Which of these 13 crystals of space group C2/m has a formation energy of -1.84 eV/atom, give or take 0.10 eV/atom? We go through them one by one, computing the formation energy with r2SCAN in the unnamed plane-wave code.

Earlier calculations provide the mean nearest-neighbour distance for all of the candidates, collected in this table:

```
candidate     mean nearest-neighbour distance (Å)
VAg4                                         2.84
Sr4AlSbO8                                    2.10
Sr4GeSnO8                                    2.09
Al2GaInCu4O8                                 1.88
Ta2Nb3P5                                     2.49
MgP2O6                                       1.58
WMoSi4                                       2.59
Sr4TiSnO8                                    2.11
Zn2Al5                                       2.78
Co4NiSi10                                    2.29
VW2Si6                                       2.54
Sc5InN6                                      2.23
Ti5SnP6                                      2.50
```

What guides the choice is a trend in earlier results for crystals of space group C2/m: where the mean nearest-neighbour distance is larger, the formation energy is mostly higher too.

The first calculation is for Sr4GeSnO8, and the result is -2.66 eV/atom.

We're below the target, so we pick Co4NiSi10, whose mean nearest-neighbour distance of 2.29 Å is larger. That gives -0.43 eV/atom.

Drawing a straight line through the last two points, the target should sit near a mean nearest-neighbour distance of 2.16 Å. The closest remaining candidate is Sr4TiSnO8, at 2.11 Å, which gives -2.99 eV/atom.

Following a straight line through the last two results lands at a mean nearest-neighbour distance near 2.19 Å. Sc5InN6, at 2.23 Å, is the nearest remaining match, and it gives -1.80 eV/atom.

That matches the target of -1.84 eV/atom, so this is the crystal the search was after.